Search over biaxial strain in the (001) plane for a chosen volume per atom in Hf3AlN (Cmcm)

The aim is to find the biaxial strain in the (001) plane at which the volume per atom of Hf3AlN (Cmcm) reaches 16.962 Å³, to within 0.020 Å³. The volume per atom is calculated with PET-OMat-S in UPET 0.3.1. Calculations are available only at the following settings: 0, +0.75, +1.5 and +2.25 %.

The search begins at 0 %, which gives 16.794 Å³.

It is known that stretching a crystal usually gives it more volume. With the current value too low, the next run therefore uses +0.75 % and returns 16.959 Å³. With 16.959 Å³ at +0.75 %, the target is reached.